Calculations with r2SCAN+rVV10 in the unnamed code are used to determine the pressure at which H3C4S2NO (P-1) has an effective electron mass of 0.77 mₑ, to within 0.03 mₑ. No settings other than 0, 1.5, 3 and 6 GPa were considered in the runs.

The search opens with a run at 0 GPa, which gives 0.95 mₑ. A value that is too high at the very end of the range leaves only one direction open. The search accordingly moves to 1.5 GPa, where the result is 0.76 mₑ. The value falls within the tolerance, and the search stops here, having used two runs. Interpolated between the runs, the setting for exactly 0.77 mₑ is about 1.42 GPa.